# Tuning the strain normal to the plane of GdZn2AgPt2 (Imm2) by biaxial strain in the (001) plane

At which biaxial strain in the (001) plane does the strain normal to the plane of GdZn2AgPt2 (Imm2) reach 2.4 %, within 0.2 %? This is answered here by calculations with PET-OMat-S in UPET. For reference, the available settings are -2.4, -1.2, +1.2 and +2.4 %, and no others.

A first run is made at +1.2 %. The result is −1.1 %. The value so far is too low. Since a crystal that is stretched in a plane usually gets thinner across it, the next run moves to −1.2 %, which gives 1.2 %. A straight line through the last two runs reaches the target at about −2.5 %. The nearest available setting is −2.4 %, which gives 2.4 %. This lies within the tolerance, so the search ends after three runs.

Each run mentioned above is listed here, from first to last.

```
strain (%)  normal strain (%)
1.2                      −1.1
−1.2                      1.2
−2.4                      2.4
```